### Screening crystals of two elements for a chosen maximum zone-centre phonon frequency without LO shift

With LAK in VASP, the maximum zone-centre phonon frequency without LO shift of 11 crystals of two elements is calculated in turn to find one within 30 cm⁻¹ of 166 cm⁻¹. Known values of volume per atom from earlier calculations:

```
candidate	structure	volume per atom (Å³)
CsI	rock salt	58.3
SiC	zinc blende	10.4
SnO2	rutile	12.3
Mg3Pd	Cu3Au type	18.6
NbBi	I4_1md	24.4
CaS	rock salt	23.6
CsI	CsCl type	49.4
CsCl	CsCl type	35.3
NbN	rock salt	11.0
BaB6	Pm-3m	11.3
ScN	rock salt	11.6
```

In earlier results for crystals of two elements, volume per atom and maximum zone-centre phonon frequency without LO shift mostly move in opposite directions, a larger volume per atom coming with lower values of maximum zone-centre phonon frequency without LO shift. The next candidate is chosen accordingly.

The first candidate is CsCl, with a maximum zone-centre phonon frequency without LO shift of 101 cm⁻¹.

That is too low, so a crystal with a smaller volume per atom comes next: NbBi, with 24.4 Å³. It gives 186 cm⁻¹.

This crystal is the one looked for, found after two runs.